To find the share of Pb replaced by Sn at which Pb (fcc) attains a mean nearest-neighbour distance of 3.56 Å, within 0.01 Å, we performed a series of PBEsol calculations with CP2K 2026.2. Since runs are possible only at 0, 25, 50, 75 and 100 %, the answer is restricted to these values.

An initial calculation at 75 % yields 3.45 Å. The result lies below the target. Because one run alone does not indicate the direction of change, we carried out a second calculation at 100 %, which yields 3.41 Å. The straight line defined by the last two results crosses the target at approximately 6 %, so the next run was made at 0 %, the nearest available setting. It yields 3.55 Å. This value lies within the tolerance, so the search was complete after three runs.